# Setting the mean nearest-neighbour distance of VCoO4 (Cmmm) by adjustment of biaxial strain in the (100) plane

This memo describes a search for the biaxial strain in the (100) plane at which VCoO4 (Cmmm) has a mean nearest-neighbour distance of 1.875 Å, with a tolerance of 0.001 Å. The calculations use r2SCAN in VASP 6.6.1. Only the following settings can be evaluated: -2, -1, 0, +1 and +2 %.

An initial run is made at 0 % and gives 1.871 Å. At this stage the result is too low. It is known that stretching a crystal usually moves its atoms apart. The search therefore moves to +2 %, where the value is 1.878 Å. The linear estimate based on the last two runs is approximately +1.1 %. The closest setting that can be used is +1 %, and it yields 1.875 Å. This meets the tolerance, and the search is complete after three runs.